The question addressed here is what biaxial strain in the (0001) plane gives VMnBr2N2 (P-6m2) a density of 4.683 g/cm³, within 0.007 g/cm³. It is answered by a sequence of rev-vdW-DF2 calculations in VASP. Calculations are available only at the following settings: -0.75, 0, +0.75 and +1.5 %.

A first calculation at -0.75 % returns 4.779 g/cm³. So far the result is too high. It is known that stretching a crystal usually lowers its density. The search therefore moves to 0 %, which yields 4.723 g/cm³. Linear estimation from the two latest results suggests a setting of about +0.54 %. The nearest one available, +0.75 %, returns 4.680 g/cm³. With this result inside the tolerance, the search is complete after three runs.

The runs described above are listed below in the order in which they were carried out.

```json
[
  {"strain (%)": -0.75, "density (g/cm³)": 4.779},
  {"strain (%)": 0, "density (g/cm³)": 4.723},
  {"strain (%)": 0.75, "density (g/cm³)": 4.680}
]
```